Among 13 crystals of space group P3m1, which one comes to a density of 4.5 g/cm³, within 0.1 g/cm³? To find out, LDA calculations are run in GPAW 26.7.0, one crystal at a time. We already have the mean atomic mass for all candidates, as listed here.

```
candidate   mean atomic mass (u)
GaInAs2                     83.6
TaGe2B                      84.3
GaInSb2                    107.0
Al2SbAs                     62.7
InAlSb2                     96.3
GaIn2SbAs2                  95.2
CdHgSeS                    106.0
ScAlInN3                    38.1
SiGe3Pb2                   110.1
MgGeN2                      31.2
YZnAgP2                     64.8
Al2BSb3                     71.7
GaInBi2                    150.6
```

In previous results for crystals of space group P3m1, the density is mostly higher when the mean atomic mass is higher. That trend guides which candidate to try.

The first candidate is TaGe2B, with a density of 8.6 g/cm³.

Above the target. Next is MgGeN2, with a mean atomic mass of 31.2 u, which is lower. The calculation gives 4.4 g/cm³.

The calculation for MgGeN2 gives 4.4 g/cm³, which meets the target. This took two runs.